Matching a required effective electron mass within crystals of space group R-3m

Objective: identify which of 10 crystals of space group R-3m has an effective electron mass of 0.17 mₑ, within 0.02 mₑ. The effective electron mass is calculated with PBEsol in the unnamed plane-wave code, one candidate at a time.

Minimum direct gap for each candidate, from earlier calculations:

| candidate | minimum direct gap (eV) |
|---|---|
| KBiO2 | 1.7 |
| HfGe5N8 | 0.9 |
| ScAgO2 | 2.7 |
| LiBiO2 | 1.4 |
| Si5PbN8 | 1.0 |
| Y4InN5 | 1.1 |
| NaBiO2 | 1.5 |
| RbBiO2 | 1.6 |
| Sr3V2O8 | 3.8 |
| Na4HgAs2 | 0.7 |

The choice of candidate follows a trend seen in earlier results for crystals of space group R-3m. There, a larger minimum direct gap mostly comes with a larger effective electron mass.

The first candidate is RbBiO2, with an effective electron mass of 0.33 mₑ.

To bring the value down, a crystal with a smaller minimum direct gap is taken: LiBiO2, at 1.4 eV. Its result is 0.37 mₑ.

The value for LiBiO2 is further from the target than before, which the rule of thumb does not predict. Other factors besides the minimum direct gap apply, and the search proceeds. To bring the value down, a crystal with a smaller minimum direct gap is taken: Y4InN5, at 1.1 eV. Its result is 0.31 mₑ.

The result is above the target, so the next candidate has a smaller minimum direct gap: HfGe5N8, at 0.9 eV. It gives 0.17 mₑ.

This crystal is the one sought. The search is complete.